The goal is a static permittivity of 12.8, within 0.1, for Si3SnO8 (C2/m). The setting to adjust is the biaxial strain in the (010) plane, and each run uses PBEsol in VASP 6.6.1. The settings that can be run are -2, -1, 0 and +1 %, and nothing in between.

Starting at -2 %, the result is 12.6. Since the starting setting was an extreme one and its result came out too low, the search can only move in one direction. Trying 0 % gives 13.3. The last two runs, joined by a straight line, point to about -1.4 %. At -1 %, the nearest setting available, the result is 12.8. Since this is within the tolerance, no further runs are needed. In total the search took three runs.